Here the search runs over 13 crystals that contain nitrogen, seeking a density of 6.261 g/cm³ within 0.200 g/cm³. We compute one candidate at a time, with AM05 in SIESTA 5.4.2. The table below gives the known mean atomic mass of each candidate.

```
candidate	mean atomic mass (u)
SrFeNO2 (P4/mmm)	37.9
ScAl2N3 (P3m1)	23.5
Nb2CN (R-3m)	53.0
Hf3C2N (I4/mmm)	95.6
Cu3N (ReO3 type)	51.2
YSc2InN4 (I4/mmm)	43.7
Ba6LiBiN2 (P-6m2)	106.8
GaBN2 (P3m1)	27.1
AlN (rock salt)	20.5
AlGa5N6 (P3m1)	38.3
Si3N4 (P6_3/m)	20.0
Al2Ga3As2N3 (R3m)	45.5
Ti4SN4O (Cm)	29.6
```

For crystals that contain nitrogen, previous results suggest that the density is mostly higher where the mean atomic mass is higher. The choice is guided by this.

Our first choice is Hf3C2N. Its density is 13.258 g/cm³. That is too high, so next we take a crystal with a lower mean atomic mass: ScAl2N3, whose mean atomic mass is 23.5 u. It gives 3.313 g/cm³. From a straight line through the last two results, the target should lie at a mean atomic mass of about 44.9 u. Among the remaining crystals, Al2Ga3As2N3 is closest with 45.5 u. Its result is 4.911 g/cm³. The result lies below the target. We therefore move to Nb2CN, with a higher mean atomic mass of 53.0 u, and obtain 8.104 g/cm³. The linear estimate from the last two results places the target near a mean atomic mass of 48.7 u. The closest remaining candidate is Cu3N, at 51.2 u, which yields 6.262 g/cm³. This result is within the tolerance of the target value, so the search stops, having needed five runs.